Finding the biaxial strain in the (110) plane that gives Sn (diamond) a chosen mean nearest-neighbour distance

Problem: find the biaxial strain in the (110) plane for which the calculated mean nearest-neighbour distance of Sn (diamond) lies within 0.0009 Å of 2.8942 Å. Method: PW91, in VASP. Only the following settings are available for runs: 0, +0.75, +1.5 and +2.25 %.

The run at 0 % comes first and gives 2.8816 Å. At this stage the value is too low. Physics helps with the next step: stretching a crystal usually moves its atoms apart. We therefore choose +1.5 %, which gives 2.8936 Å. This result is close enough to the target of 2.8942 Å, and we stop here after two runs.